Tuning the volume per atom of WMoSe4 (P-3m1) by strain along [11-20] under uniaxial stress

This page records a search for the strain along [11-20] under uniaxial stress that brings the volume per atom of WMoSe4 (P-3m1) to 19.189 Å³ (tolerance 0.010 Å³), using GFN1-xTB as implemented in tblite. The available settings are limited to -1.5, -1, -0.5 and 0 %.

A first calculation at −1.5 % gives a value of 19.113 Å³.

So far the value is too low. It is known that stretching a crystal usually gives it more volume. The search therefore continues with −1 %, and the result is 19.184 Å³.

The tolerance is satisfied with this run, which concludes the search after two runs.